Finding the biaxial strain in the (001) plane that gives Fe3Ni2Pd (C2/m) a chosen in-plane stress

At which biaxial strain in the (001) plane does the in-plane stress of Fe3Ni2Pd (C2/m) reach 3.343 GPa, within 0.600 GPa? We answer this with calculations using PBEsol in VASP. Only the following settings can be used in a run: -2, -1, +1 and +2 %.

We start at -2 %. The result is -6.890 GPa. At this point the result is too low. It is known that more stretching needs more tensile stress. Applying this, the next setting is -1 %, and the run gives -3.365 GPa. A straight line through the last two runs reaches the target at about +0.9 %. The nearest available setting is +1 %, and it gives 3.092 GPa. The result meets the target of 3.343 GPa within the tolerance. The search stops here.